For Ti3Cu4 (I4/mmm), the biaxial strain in the (001) plane is sought at which the density equals 7.156 g/cm³ within a tolerance of 0.020 g/cm³. The calculations are done with PBEsol in VASP 6.6.1. A run may be performed at each of the settings -2.4, -1.2, 0, +1.2 and +2.4 %, but at no other setting.

At +2.4 %, the first calculation yields 6.828 g/cm³. With the value too low, the choice of the next setting follows from physics: stretching a crystal usually lowers its density. The run at +1.2 % gives 6.920 g/cm³.

The straight line through the two most recent results meets the target at roughly -1.9 %. At -2.4 %, the nearest setting available, the result is 7.157 g/cm³. The result agrees with the target of 7.156 g/cm³ within the tolerance, so the search is complete after three runs.